Using PET-OMAD-S in UPET, I search for the pressure that gives AgW (Cmmm) a density of 15.514 g/cm³, with a tolerance of 0.030 g/cm³. In this workflow I am limited to the settings 0, 2.5, 5 and 7.5 GPa.

I start at 0 GPa, which gives 15.132 g/cm³. At this point the result was too low. It is known that pressure raises the density, so the next run used 2.5 GPa and gave 15.318 g/cm³. From the last two runs, a linear estimate gives roughly 5.1 GPa. I use 5 GPa, as close as the settings allow, and get 15.496 g/cm³. That is within the tolerance, so the search stops here.